Which strain along [110] under uniaxial stress brings the minimum direct gap of GaIn3P4 (P-43m) to 0.500 eV? We accept results within 0.004 eV. Each run is done with CP2K 2026.2 at the PBE+D3 level. Before these calculations, all structures had been relaxed with PBE. Runs can be done at -3, -2, -1 and 0 % and nowhere else. Any answer has to come from one of these settings.

Starting point: 0 %. This gives 0.585 eV. The opening run used one end of the settings. Its value is above what we want. Only the settings on one side can help now. With -2 %, the result is 0.536 eV. A straight line through the last two runs reaches the target at about -3.5 %. The nearest available setting is -3 %, which gives 0.499 eV. That is close enough to 0.500 eV. We stop after three runs.